A wanted formation energy among crystals that contain tungsten

For 11 crystals that contain tungsten, a formation energy of -0.69 eV/atom is sought, within 0.03 eV/atom. One candidate at a time is calculated, using r2SCAN+SOC in the unnamed plane-wave code. Earlier calculations give the following values of mean nearest-neighbour distance for the candidates.

| candidate | structure | mean nearest-neighbour distance (Å) |
|---|---|---|
| TiAl6W | P4/mmm | 2.686 |
| HfW2N3 | I4/mmm | 2.126 |
| HfWN2 | P3m1 | 2.005 |
| Ta2WCN2 | Pm | 2.074 |
| W3N | P6_322 | 2.092 |
| Nb3W | Fm-3m | 2.824 |
| W2Si3Ge | Amm2 | 2.602 |
| Ta2W3C5 | P-6m2 | 2.205 |
| ZrW2MoN2 | Amm2 | 2.057 |
| Ti3Cu2W | P4/mmm | 2.670 |
| Al2W5Mo | P-4m2 | 2.554 |

Among crystals that contain tungsten, a larger mean nearest-neighbour distance has mostly been found together with a higher formation energy. The choice of candidates is guided by this. The first choice is Ti3Cu2W, with a result of -0.03 eV/atom. The value is too high. The next candidate, ZrW2MoN2, has a smaller mean nearest-neighbour distance (2.057 Å). For it, -0.41 eV/atom is obtained. The result is too high. A smaller mean nearest-neighbour distance is therefore sought. HfWN2 is chosen (2.005 Å), and it gives -0.69 eV/atom. With this crystal, the search is complete after three runs.